### Which of the crystals of space group R-3m meets the maximum zone-centre phonon frequency without LO shift target

Goal: find which of 8 crystals of space group R-3m has a maximum zone-centre phonon frequency without LO shift of 496.1 cm⁻¹, within 20.0 cm⁻¹. The maximum zone-centre phonon frequency without LO shift is calculated for one candidate at a time with MACE-MPA-0 in MACE. Bulk modulus of each candidate, from earlier calculations:

| candidate | bulk modulus (GPa) |
|---|---|
| Sc5Ga2N7 | 202.93 |
| Li2Mn3CdO8 | 93.21 |
| MgPb6Se7 | 45.91 |
| HfTaSi2 | 123.30 |
| Sn5Te2Se3 | 42.74 |
| In2AsP | 70.44 |
| Al2RuB6 | 235.41 |
| ScNbC2 | 218.04 |

Earlier results for crystals of space group R-3m show that those with a higher bulk modulus mostly have a higher maximum zone-centre phonon frequency without LO shift. This guides the choice.

1. First candidate: ScNbC2, with a maximum zone-centre phonon frequency without LO shift of 641.9 cm⁻¹.
2. The value lies above the target. A lower bulk modulus is called for, and HfTaSi2, at 123.30 GPa, gives 342.4 cm⁻¹.
3. To raise the result, the next crystal has a higher bulk modulus: Sc5Ga2N7, at 202.93 GPa. Its calculation gives 626.0 cm⁻¹.

Search closed without a match. The results so far and the search rule put the wanted bulk modulus between 123.30 GPa and 202.93 GPa, but no untried candidate falls in that range. Closest: Sc5Ga2N7, at 626.0 cm⁻¹.